Which of 10 crystals of space group F-43m that contain tungsten attains a Fermi velocity of 2.2 ×10⁵ m/s, within a tolerance of 0.2 ×10⁵ m/s? Candidates are calculated in turn, at the PBEsol level in the unnamed code. Earlier calculations give the volume per atom of each candidate, as listed in the table below.

| candidate | volume per atom (Å³) |
|---|---|
| TaIrWMo | 15.62 |
| TaWMo2 | 15.90 |
| TaW2Mo | 15.98 |
| TiAlWMo | 15.28 |
| AlNiWMo | 13.98 |
| TiNiCuW | 13.37 |
| TaRhWMo | 15.53 |
| TiNiRuW | 13.83 |
| TaAlWMo | 15.78 |
| TiIrWMo | 14.97 |

Earlier results for crystals of space group F-43m that contain tungsten show that those with a larger volume per atom mostly have a higher Fermi velocity, and this guides the choice of candidate. Starting with TaWMo2, one obtains a Fermi velocity of 7.5 ×10⁵ m/s. Being too high, the result points towards a smaller volume per atom. The choice falls on TiNiCuW (13.37 Å³), which gives 2.1 ×10⁵ m/s. The target of 2.2 ×10⁵ m/s is matched to within the tolerance, and the search among the crystals stops here.